# Crystals of space group Imm2 that contain phosphorus screened for a target minimum optical phonon frequency

We search 12 crystals of space group Imm2 that contain phosphorus for one whose minimum optical phonon frequency equals 68 cm⁻¹ within 5 cm⁻¹. Each candidate requires a calculation with PBEsol, carried out in VASP 6.6.1.

The following table gives the bulk modulus of the candidates, as obtained in earlier calculations.

<table>
<tr><th>candidate</th><th>bulk modulus (GPa)</th></tr>
<tr><td>Al3PN2</td><td>145.64</td></tr>
<tr><td>GaIn2Sb2P</td><td>51.53</td></tr>
<tr><td>GaSb2AsP2</td><td>59.28</td></tr>
<tr><td>Al3In2As3P2</td><td>70.37</td></tr>
<tr><td>Al3P2N</td><td>109.60</td></tr>
<tr><td>GaIn4P5</td><td>69.40</td></tr>
<tr><td>Al3SbAsP</td><td>69.04</td></tr>
<tr><td>Ga3As2P</td><td>74.33</td></tr>
<tr><td>Ga3AsP2</td><td>79.27</td></tr>
<tr><td>Al2GaSbP2</td><td>72.73</td></tr>
<tr><td>Al2BP3</td><td>103.84</td></tr>
<tr><td>TaNbP2</td><td>211.81</td></tr>
</table>

For crystals of space group Imm2 that contain phosphorus, earlier results indicate that a higher bulk modulus mostly goes with a higher minimum optical phonon frequency, and the choice of candidates is guided by this.

1. For TaNbP2, taken first, the result is 163 cm⁻¹.
2. The value is above the target, which points to a lower bulk modulus. Accordingly, Al3P2N (bulk modulus 109.60 GPa) is calculated and gives 136 cm⁻¹.
3. The result exceeds the target. The next candidate therefore has a lower bulk modulus: GaSb2AsP2 (59.28 GPa), which gives 48 cm⁻¹.
4. According to a straight line through the last two points, the target lies at a bulk modulus of about 70.72 GPa. The remaining candidate closest to this is Al3In2As3P2 (70.37 GPa), giving 50 cm⁻¹.
5. The result falls short of the target. The next candidate therefore has a higher bulk modulus: Ga3AsP2 (79.27 GPa), which gives 85 cm⁻¹.
6. Since the value lies above the target, Al2GaSbP2 follows, with its lower bulk modulus of 72.73 GPa. It yields 67 cm⁻¹.

The result falls within the tolerance, and the search among the crystals stops here after six runs.